Find the share of Sb replaced by P for which the formation energy of Ga3Sb2As (Cmc2_1) is −0.38 eV/atom, to within 0.01 eV/atom. The formation energy comes from MACE-MPA-0+D3(BJ) calculations in MACE. The available settings are 0, 25, 50, 75 and 100 %. There are no runs at any other setting.

Starting point: 50 %, which gives −0.26 eV/atom. 0 % next, since the result is too high and a single run shows no direction. It gives −0.16 eV/atom. That took us further off. On the other side, at 75 %, the result is −0.31 eV/atom. That moved toward the target without reaching it. The next run, further on at 100 %, gives −0.38 eV/atom. That meets the target of −0.38 eV/atom within the tolerance, which ends the search.